Calculations with PBEsol in VASP, carried out for one candidate at a time, are used to find which of 11 films that contain beryllium has a minimum direct gap of 2.26 eV within 0.10 eV.

The table below lists the mean nearest-neighbour distance of each candidate, taken from earlier calculations.

```
candidate          crystal structure                     film  mean nearest-neighbour distance (Å)
NaBeAs(11-20)               P6_3/mmc                    5.7 Å                               2.3559
MgBeSe2(11-20)                  P3m1                    9.7 Å                               2.2826
BeTe(110)                zinc blende                    7.9 Å                               2.3856
Be3Te2O(110)                       –   12 Å, O at the surface                               2.0653
MgBeO2(11-20)                   P3m1                    4.5 Å                               1.6607
LiBeBO3(010)                     P-1                    7.9 Å                               1.4906
Mg2ZnBeO4(110)                     –   8 Å, Be at the surface                               1.9377
MgBeHgS3(11-20)                 P3m1                    7.7 Å                               2.2388
BeO(10-10)                  wurtzite                    4.7 Å                               1.5147
Be4CdSe2S3(11-20)                R3m                    5.4 Å                               2.1101
Mg2BeSi3N6(110)                    –  10 Å, Be at the surface                               1.7638
```

In earlier work on films that contain beryllium, crystals with a larger mean nearest-neighbour distance were mostly found to have a smaller minimum direct gap. The search uses this tendency to select candidates. The initial calculation, for MgBeSe2(11-20), yields 2.91 eV. A result above the target calls for a crystal with a larger mean nearest-neighbour distance. The next candidate, BeTe(110) (2.3856 Å), gives 2.27 eV. This crystal is therefore the one sought, and the search ends.